Among 8 crystals that contain ruthenium, we looked for one with a density of states near the Fermi level of 0.584 states/eV per atom, allowing 0.030 states/eV per atom, and evaluated the candidates one by one with LAK in VASP. Before the calculations, the structures were relaxed with a different method, PBEsol.

The candidates and their known mean atomic mass are as follows.

\begin{tabular}{lr}
\hline
candidate & mean atomic mass (u) \\
\hline
NiIrRu (I4mm) & 117.3 \\
CoNiRuSi6 (Imm2) & 43.0 \\
NiRu (R-3m) & 79.9 \\
Ru3Mo3SiGe2 (P-6) & 84.9 \\
Nb2CuRu (P4mm) & 87.6 \\
MnCoRu2Ge2 (P3m1) & 76.9 \\
RuSn2 (I4/mcm) & 112.8 \\
Ga3Ru2 (P6\_3/mmc) & 82.3 \\
\hline
\end{tabular}

The choice is guided by earlier results for crystals that contain ruthenium, in which a higher mean atomic mass mostly came with a higher density of states near the Fermi level.

We started with CoNiRuSi6, which gives 0.303 states/eV per atom. Too low, so a higher mean atomic mass was needed next. MnCoRu2Ge2, with a mean atomic mass of 76.9 u, yields 0.404 states/eV per atom. Since the result is too low, we chose Nb2CuRu, whose mean atomic mass is higher at 87.6 u, and obtained 0.499 states/eV per atom. This is too low, so we turned to a crystal with a higher mean atomic mass: RuSn2, whose mean atomic mass is 112.8 u, gives 0.577 states/eV per atom. This is within the tolerance, so the crystal sought has been found after four runs.